## Change in volume per atom among hafnium-doped crystals that contain oxygen

Search among 15 hafnium-doped crystals that contain oxygen for a change in volume per atom of 2.42 %, within 0.20 %. Each change in volume per atom is calculated separately, with r2SCAN in the unnamed code. Earlier calculations give the distance to the site's neighbours of each candidate:

| candidate | crystal structure | defect | mean distance to neighbours (Å) |
|---|---|---|---|
| Ce2YO3 | P-3m1 | Hf-doped, cell of 24 atoms | 2.18 |
| ZrSiO4 | I4_1/amd | Hf-doped, cell of 48 atoms | 2.19 |
| ThTi2O6 | C2/c | Hf-doped, cell of 36 atoms | 2.07 |
| Ba2TaAlO6 | Fm-3m | Hf-doped, cell of 40 atoms | 2.05 |
| WSnO5 | Cm | Hf-doped, cell of 42 atoms | 2.05 |
| Sr3V2O8 | R-3m | Hf-doped, cell of 26 atoms | 1.91 |
| LaN3O6 | R3m | Hf-doped, cell of 50 atoms | 2.30 |
| K3TaO8 | I-42m | Hf-doped, cell of 48 atoms | 2.11 |
| PbTiO3 | P4mm | Hf-doped, cell of 40 atoms | 2.25 |
| In2Si2O7 | C2/m | Hf-doped, cell of 33 atoms | 2.09 |
| LiLaTi2O6 | Pmm2 | Hf-doped, cell of 40 atoms | 2.05 |
| Ba2ZrTiO6 | Fm-3m | Hf-doped, cell of 40 atoms | 2.10 |
| TaNbAl2O8 | Pnc2 | Hf-doped, cell of 48 atoms | 2.08 |
| Ta3VO10 | Amm2 | Hf-doped, cell of 42 atoms | 2.01 |
| Ca3InO | Pm-3m | Hf-doped, cell of 35 atoms | 2.11 |

For hafnium-doped crystals that contain oxygen, a larger distance to the site's neighbours mostly goes with a smaller change in volume per atom. We use this to pick the next candidate.

The first candidate is Hf-doped Ba2ZrTiO6. Its change in volume per atom comes out at -0.24 %.

The result is below the target. So the next pick is Hf-doped Ta3VO10, with a smaller distance to the site's neighbours of 2.01 Å. It gives 2.32 %.

That is close enough to 2.42 %. This crystal is the answer.